For VCrB7C (Pm), the question is what biaxial strain in the (001) plane gives a volume per atom of 7.58 Å³, within 0.02 Å³. Runs at different settings were calculated in ABINIT with PBEsol. Only a fixed set of settings is available for the runs, namely 0, +0.75, +1.5 and +2.25 %.

The search starts at 0 %, where the result is 7.27 Å³. At this stage the value is too low. Since stretching a crystal usually gives it more volume, the search moved to +0.75 %, and the calculation there gave 7.37 Å³. Drawing a straight line through the last two results puts the target at about +2.32 %. The closest available setting is +2.25 %, and there the value is 7.57 Å³. The result is within the tolerance, so the search is complete after three runs.